# Tuning the minimum direct gap of PbTiO3 (P4mm) by pressure

For PbTiO3 (P4mm), the pressure is sought at which the minimum direct gap equals 3.081 eV to within 0.040 eV. The runs are done with GLLB-SC in GPAW. Before these calculations, all structures had been relaxed with PBEsol. The available settings are limited to 0, 5, 10 and 20 GPa.

The run at 0 GPa comes first and gives 3.658 eV. The starting setting lay at the limit of the range, and its value exceeded the target. All remaining candidates lay on one side of it. 10 GPa was tried next and gave 3.056 eV. The target of 3.081 eV is met within the tolerance, and the search is complete. Interpolation between the results gives about 9.58 GPa for exactly 3.081 eV.